Here the aim is to adjust the biaxial strain in its plane until the film height of CeTe3 (single layer) comes within 0.010 Å of 8.959 Å. Each run is a calculation with LDA in VASP. The available settings are limited to -2, -1, 0, +1 and +2 %, and the answer must be sought among these.

We begin at 0 % and obtain 8.902 Å.
So far the result is too low. To find out which direction raises it, we try +1 % and obtain 8.842 Å.
A straight line through the last two results reaches the target at about -1.0 %. The nearest available setting is -1 %, which gives 8.964 Å.
The result meets the target of 8.959 Å within the tolerance, and no further runs are needed.